# A search of crystals that contain manganese for a given net spin moment per atom

The target is a net spin moment per atom of 0.709 μB, within 0.050 μB, among 11 crystals that contain manganese. Calculations with PBE in VASP were done for one candidate at a time.

Values of the density of states near the Fermi level from earlier calculations are available for all the candidates and are listed in the table.

| candidate | structure | DOS within 0.2 eV of the Fermi level (states/eV per atom) |
|---|---|---|
| Na2Mn2BiAs | P4mm | 0.62 |
| Mn2FePt | P4/mmm | 0.90 |
| Li2MnFeO4 | I-4m2 | 0.46 |
| SrMnSn2 | I4/mmm | 0.82 |
| Mn2AlBi | Pmn2_1 | 1.05 |
| MnTl2CoBr6 | P-3m1 | 0.71 |
| GdMnPb | P6_3/mmc | 1.55 |
| VMnAs2 | P-3m1 | 0.74 |
| MnFePd6 | P4/mmm | 0.75 |
| MnFe2Co | P4/mmm | 0.97 |
| MgMnGe | P4/nmm | 0.57 |

Previous results indicate that, for crystals that contain manganese, those with a higher density of states near the Fermi level tend to have a larger net spin moment per atom as well. I used this to select the candidates.

First, GdMnPb was calculated, and the result is 3.538 μB. The value is above the target, so the next candidate has a lower density of states near the Fermi level. This is MgMnGe (0.57 states/eV per atom), which gives 0.689 μB. Since this is within the tolerance, the search ended here with the crystal that was being looked for, having needed two runs.